I looked for the pressure at which Ga4Bi2SbP (I-42m) has a density of 6.329 g/cm³, within 0.010 g/cm³. The runs used r2SCAN in GPAW 26.7.0. The calculations can only be done at 0, 0.5, 1, 1.5 and 2 GPa, so those are the values to pick from.

I began with a run at 0.5 GPa. It came out at 6.391 g/cm³. So far the value is too high. Since pressure raises the density, the next setting should be 0 GPa. It gives 6.335 g/cm³. This lies within the tolerance of the target. The search took two runs.